We now use VASP and r2SCAN to find out at what strain along [111] under uniaxial stress the volume per atom of AcH2 (fluorite) comes to 17.23 Å³, allowing a tolerance of 0.01 Å³. Only the following settings are available for the runs: -2.25, -1.5, -0.75 and 0 %.

We begin at -0.75 %, which gives 17.15 Å³. So far the value is too low. Since stretching a crystal usually gives it more volume, the next setting to try is 0 %, which gives 17.23 Å³. That is close enough to the target of 17.23 Å³, and we can stop.